The aim is to find, among 11 arsenic-doped crystals that contain phosphorus, a crystal whose gap between filled and empty levels is 0.775 eV to within 0.100 eV. Candidates are calculated one after another using PBE in VASP 6.6.1. The table below lists the change in volume per atom of each candidate, taken from previous calculations.

| candidate | crystal structure | defect | change in volume (%) |
|---|---|---|---|
| Ga3In2P5 | Imm2 | As-doped, cell of 30 atoms | 0.844 |
| GaPO4 | I-4 | As-doped, cell of 30 atoms | 1.738 |
| AlIn2P3 | P3m1 | As-doped, cell of 24 atoms | 0.938 |
| BP | wurtzite | As-doped, cell of 36 atoms | 0.969 |
| TlSbPF | R3m | As-doped, cell of 28 atoms | -0.724 |
| CdSnSbP | R3m | As-doped, cell of 28 atoms | 0.727 |
| NbP | I4_1md | As-doped, −2% biaxial strain in the (001) plane, cell of 36 atoms | 0.369 |
| AlGaIn4P6 | Pm | As-doped, cell of 24 atoms | 0.968 |
| AlGa2B2P5 | R3m | As-doped, cell of 30 atoms | 0.970 |
| Ba3Zn3P2TeO14 | P321 | As-doped, cell of 46 atoms | 1.258 |
| In4SbP3 | P-43m | As-doped, cell of 32 atoms | 0.746 |

In earlier results for arsenic-doped crystals that contain phosphorus, the change in volume per atom and the gap between filled and empty levels mostly rise together, so that a larger change in volume per atom tends to accompany a larger gap between filled and empty levels. This informs the choice of candidate.

The first candidate is As-doped BP, with a gap between filled and empty levels of 1.081 eV.

The last value being too high, As-doped Ga3In2P5 follows, with a smaller change in volume per atom of 0.844 %. It returns 0.829 eV.

This candidate satisfies the target within the tolerance, which completes the search after two runs.